Control of the Fermi velocity of Pb (fcc) by the pressure

We ask at which pressure the Fermi velocity of Pb (fcc) reaches 15.788 ×10⁵ m/s within 0.040 ×10⁵ m/s, and answer this with r2SCAN+rVV10 calculations in VASP. We compute this quantity only at 0, 1, 2 and 4 GPa.

At 0 GPa, the calculation yields 14.914 ×10⁵ m/s.

Because the first run sits at an extreme setting and its value falls short of the target, every remaining candidate lies on one side. The next run uses 1 GPa and yields 15.156 ×10⁵ m/s.

Drawing a straight line through the two latest results places the target at about 3.6 GPa. At the nearest setting, 4 GPa, we find 15.786 ×10⁵ m/s.

This result lies within the tolerance, and the search ends.